Among 8 films that contain scandium, a crystal with an ionisation energy of 8.292 eV is sought, with a tolerance of 0.100 eV. Each candidate is calculated in turn, using PBE0 in the unnamed code. The structures were not relaxed at the level used here. They were relaxed beforehand with PBE. The band gap of each candidate is known from earlier calculations. The following table lists these values.

| candidate | crystal structure | film | band gap (eV) |
|---|---|---|---|
| YScInN3(100) | Imm2 | 10.0 Å | 1.45 |
| Y2ScInN4(100) | I4/mmm | 9.5 Å | 1.98 |
| ScAl2InO6(010) | P2_1/c | 7.7 Å | 3.82 |
| ScPO4(100) | I-4 | 8.6 Å | 4.96 |
| ScN(001) | rock salt | 15.8 Å | 1.65 |
| YSc2N3(010) | C2/m | 14.8 Å | 1.79 |
| ScAl3Ga2N6(010) | C2/m | 8.9 Å | 2.01 |
| Sc2SeC(11-20) | R3m | 11.4 Å | 2.53 |

For films that contain scandium, earlier results link band gap and ionisation energy. Those with a larger band gap mostly have a higher ionisation energy. This relation guides the choice. ScN(001) is calculated first. The result is 4.469 eV. Since the result is too low, ScPO4(100) is chosen next for its larger band gap of 4.96 eV. It yields 8.294 eV. The target is reached with ScPO4(100), which gives 8.294 eV, after two runs.